Here's a search through 12 crystals that contain lead for a formation energy of −2.04 eV/atom (tolerance 0.10 eV/atom). Each formation energy is an LDA calculation in Quantum ESPRESSO, done one candidate at a time. The table below lists the volume per atom of each candidate, as known from earlier calculations.

```
candidate           volume per atom (Å³)
CaPb3 (Cu3Au type)                  27.5
LaPb3 (Cu3Au type)                  28.1
SiPbF6 (R-3)                        12.5
SiGePb2 (R3m)                       26.7
W2Pb3O9 (R-3c)                      13.3
PbO (rock salt)                     16.8
Y6InPbC2 (P4/mmm)                   22.3
SiSnPbC (P3m1)                      19.8
Pb2SeS (P4/mmm)                     26.2
CdPbSe2 (P-4m2)                     32.1
Nb6SiPb (Pm-3)                      17.2
NbAlPb2O6 (Pmm2)                    11.9
```

What helps here is that, in earlier results for crystals that contain lead, a larger volume per atom has mostly come with a higher formation energy. So the volume per atom can guide which one to check. LaPb3 comes first, at −0.53 eV/atom. That's too high, so next is a crystal with a smaller volume per atom: Nb6SiPb, at 17.2 Å³. It gives −0.15 eV/atom. Nb6SiPb went in the opposite direction to what the volume per atom suggested, so the volume per atom is only a rough guide. Since the result is above the target, I picked a crystal with a smaller volume per atom, NbAlPb2O6 with 11.9 Å³, and got −2.49 eV/atom. Too low. Moving to a larger volume per atom, the next candidate is W2Pb3O9 (13.3 Å³), which gives −1.99 eV/atom. This crystal fits −2.04 eV/atom, which means the search is over after four runs.